ZrO2 (P2_1/c): locating a target density as a function of biaxial strain in the (001) plane

The biaxial strain in the (001) plane required for the density of ZrO2 (P2_1/c) to reach 5.718 g/cm³, within a tolerance of 0.010 g/cm³, is located by a series of PET-OMat-S runs in UPET. Runs could be performed at -2, -1, 0, +1 and +2 % only.

At +2 %, a value of 5.545 g/cm³ is obtained. Because stretching a crystal usually lowers its density and the current value was too low, 0 % was chosen for the next run, giving 5.666 g/cm³.

A straight line through the last two runs reaches the target at about -0.9 %. The nearest available setting, -1 %, gives 5.725 g/cm³. This result is within the tolerance, so the search was concluded.